To identify which of 11 crystals that contain zinc has a Debye temperature of 301.0 K within 7.0 K, we calculate the candidates one at a time with PET-OMat-S in UPET. For each candidate, the mean nearest-neighbour distance is known from earlier calculations and appears in the table below.

| candidate | mean nearest-neighbour distance (Å) |
|---|---|
| ZnSiS3 (R3c) | 2.303 |
| ZnAsS (Pnma) | 2.384 |
| Zn3Cd2CuO6 (P3m1) | 2.029 |
| Zn2HgPbTe4 (Cm) | 2.752 |
| Zn3GaNi3Pb (Amm2) | 2.538 |
| Li2ZnGe (F-43m) | 2.667 |
| ZnIn2S4 (Ama2) | 2.427 |
| SrZnPdGe2 (I-4m2) | 2.733 |
| MgZn4Te5 (R3m) | 2.687 |
| Zn5Se2S3 (I-4m2) | 2.401 |
| ZnCd5Se3S3 (P3m1) | 2.557 |

Earlier results for crystals that contain zinc show that those with a larger mean nearest-neighbour distance mostly have a lower Debye temperature, and this trend guides the choice among the candidates.

Starting with MgZn4Te5, we find a Debye temperature of 197.2 K. Being below the target, this points to a crystal with a smaller mean nearest-neighbour distance, and ZnAsS, at 2.384 Å, yields 251.4 K. A linear estimate from the last two points suggests a mean nearest-neighbour distance near 2.107 Å. The closest remaining candidate is Zn3Cd2CuO6, at 2.029 Å, giving 305.7 K. This crystal is the one sought, and the search ends.